Searching crystals with the half-Heusler structure for a set elastic constant C12

The task was to find, among 8 crystals with the half-Heusler structure, one whose elastic constant C12 was 20 GPa within 4 GPa. Candidates were calculated one at a time with SevenNet-l3i5 in SevenNet 0.13.0.

Earlier calculations had given the mean nearest-neighbour distance for every candidate, as listed below.

```
candidate  mean nearest-neighbour distance (Å)
HfRuSi                                   2.610
SrMgGe                                   3.061
MnPtSi                                   2.548
YPtSb                                    2.869
CaMgGe                                   2.944
BaMgGe                                   3.182
CoPtSi                                   2.392
HfCoAs                                   2.583
```

We relied on a trend seen earlier for crystals with the half-Heusler structure, where those with a larger mean nearest-neighbour distance mostly had a lower elastic constant C12.

1. For the first candidate, MnPtSi, the elastic constant C12 came out as 121 GPa.
2. The value exceeded the target, so we moved to a larger mean nearest-neighbour distance and took SrMgGe (3.061 Å), which gave 23 GPa.

This was the crystal the search had been looking for, found after two runs.